## Finding the biaxial strain in the (001) plane that gives SiO2 (C222_1) a chosen volume per atom

Runs with r2SCAN in VASP are used to find the biaxial strain in the (001) plane that brings the volume per atom of SiO2 (C222_1) to 14.782 Å³, within 0.060 Å³. The choice is limited to -2, -1, 0, +1 and +2 %, since runs are possible only there.

The search starts at 0 %, which gives 14.935 Å³.

So far the result is too high, and stretching a crystal usually gives it more volume. The search therefore continues with -1 %, giving 14.649 Å³. The target of 14.782 Å³ falls between the results for the adjacent settings -1 % and 0 %, and neither is within the tolerance. Interpolation gives about -0.5 %. Of the settings available, -1 % is closest, with 14.649 Å³.